## Locating the biaxial strain in the (001) plane that yields a desired density for GaP (zinc blende)

At which biaxial strain in the (001) plane does the density of GaP (zinc blende) reach 4.053 g/cm³, within 0.007 g/cm³? We answer this with PBEsol calculations in GPAW. Runs can be carried out only at 0, +1.2, +2.4 and +3.6 %, with no intermediate settings.

We start at +2.4 % and obtain 3.959 g/cm³. The value obtained so far is too low. It is known that stretching a crystal usually lowers its density, so the search moves to +1.2 % and obtains 4.006 g/cm³.

A straight line through the last two runs reaches the target at about 0.0 %. The nearest available setting, 0 %, gives 4.055 g/cm³. The result is close enough to the target of 4.053 g/cm³, so no further runs are needed.